**Formation energy as a selection criterion for crystals of space group Cm**

The aim is to identify which of 14 crystals of space group Cm has a formation energy of −1.8850 eV/atom within 0.1000 eV/atom. Candidates are calculated one after another with SevenNet-l3i5+D3(BJ) in SevenNet 0.13.0.

Below, each candidate is listed with its mean nearest-neighbour distance from earlier calculations.

<table>
<tr><th>candidate</th><th>mean nearest-neighbour distance (Å)</th></tr>
<tr><td>Mg2Zn6TeSeS6</td><td>2.38</td></tr>
<tr><td>In4TeSeS2</td><td>2.59</td></tr>
<tr><td>Mg5CdTe6</td><td>2.78</td></tr>
<tr><td>Al5In3Sb4As4</td><td>2.54</td></tr>
<tr><td>ScAlO3</td><td>1.86</td></tr>
<tr><td>Sn4Se5S3</td><td>2.65</td></tr>
<tr><td>Sn4SeS7</td><td>2.59</td></tr>
<tr><td>NaLi7O4</td><td>1.94</td></tr>
<tr><td>ScInO3</td><td>2.07</td></tr>
<tr><td>Zn3CdHg2O6</td><td>2.06</td></tr>
<tr><td>Sc3AlIn2N6</td><td>2.17</td></tr>
<tr><td>AlIn3Sb4</td><td>2.74</td></tr>
<tr><td>Cs3Rb5O4</td><td>2.77</td></tr>
<tr><td>ZrHf3N4Cl4</td><td>2.32</td></tr>
</table>

Earlier results for crystals of space group Cm show that those with a larger mean nearest-neighbour distance mostly have a higher formation energy. This is used to guide the choice of candidates.

The first candidate is Sc3AlIn2N6, for which a formation energy of −1.1625 eV/atom is obtained.

This result is above the target, so a crystal with a smaller mean nearest-neighbour distance is taken next: NaLi7O4, whose mean nearest-neighbour distance is 1.94 Å. It gives −1.8403 eV/atom.

The search ends here, since this crystal reaches the target of −1.8850 eV/atom within the tolerance after two runs.